To find a crystal among 15 crystals that contain barium whose effective hole mass is 1.00 mₑ, within 0.03 mₑ, we run PBE calculations in FLEUR MaX-R8.1 for one candidate at a time. These calculations start from structures previously relaxed with PBEsol. Earlier calculations give the minimum direct gap for every candidate, as listed in the following table.

```
candidate  structure  minimum direct gap (eV)
Ba3Bi2O6      I4/mmm                    0.963
BaSrH4        P4/mmm                    1.101
Ba3SrTe4       Pm-3m                    1.570
BaLi2S2        P-3m1                    3.073
BaCaO2         P-6m2                    2.973
BaO        rock salt                    2.028
BaLaAlO4        I4mm                    2.882
BaAuTeF       P4/nmm                    0.681
BaTe       rock salt                    1.925
BaSe       rock salt                    2.160
BaMg2Sb2       P-3m1                    1.550
BaSnS2          R-3m                    1.396
BaTe2         I4/mcm                    1.180
BaMg2As2       P-3m1                    1.569
BaNa2S2        P-3m1                    3.104
```

The choice is guided by a trend seen in earlier results for crystals that contain barium: a larger minimum direct gap mostly comes with a larger effective hole mass.

The first candidate is BaSe, and its effective hole mass comes out as 0.48 mₑ.

Since the result is too low, we move to BaLi2S2, whose minimum direct gap of 3.073 eV is larger. Its result is 0.68 mₑ.

The value lies below the target, so the next candidate should have a larger minimum direct gap. We choose BaNa2S2 (3.104 eV) and obtain 1.01 mₑ.

The result agrees with 1.00 mₑ within the tolerance, so this is the crystal that was sought.